The task is to find which of 16 crystals that contain indium has an effective electron mass of 0.25 mₑ, within 0.01 mₑ. The effective electron mass is calculated for one candidate at a time, with PBE in GPAW. Before these calculations, the structures were relaxed with PBEsol, which is not the method used for the values themselves. For reference, the table lists the minimum direct gap of each candidate, taken from earlier calculations.

```
candidate    structure  minimum direct gap (eV)
ScAlIn2As4        P3m1                     0.59
Ga4InN5            I-4                     1.28
GaInBi2O6        P-6m2                     1.97
In2O3             Ia-3                     1.14
GaInN2           P-4m2                     0.42
MgZnIn4O8        F-43m                     1.67
LuGa2InO6           Cm                     2.03
LiIn2AuSe4         I-4                     0.39
GaInB2N4           I-4                     2.94
GaInCu2O4         P2/m                     0.58
Al2In3SbAs4         Cm                     0.34
ScGaIn2O6           R3                     2.66
AlGaInAs3         Imm2                     0.55
YAlIn2N4            Pm                     1.02
ScGa2InO6        P-3m1                     2.33
Al2InN3          I-4m2                     1.77
```

Earlier results for crystals that contain indium show that those with a larger minimum direct gap mostly have a larger effective electron mass, and we use this to guide the choice of the next candidate.

1. For the first candidate, Al2InN3, the calculation gives 0.21 mₑ.
2. The value is too low. A larger minimum direct gap should help, so we take LuGa2InO6, whose minimum direct gap is 2.03 eV, and obtain 0.25 mₑ.

We have therefore found the crystal in question and can stop here.